# Pressure as a means of setting the lattice parameter a of AlNi (CsCl type)

At what pressure does the lattice parameter a of AlNi (CsCl type) reach 2.8407 Å, within 0.0010 Å? We answer this with r2SCAN+rVV10 calculations in VASP 6.6.1. Runs are limited to 0, 1.5, 3 and 4.5 GPa, and no intermediate settings are available.

The first run, at 0 GPa, gives 2.8559 Å. Physically, pressure usually shortens the lattice parameters. As the value so far is too high, the next run was made with 3 GPa, which yields 2.8406 Å. The target value is thus reached within the tolerance, and the search ends at this point. From an interpolation between the runs, exactly 2.8407 Å would lie near 2.98 GPa.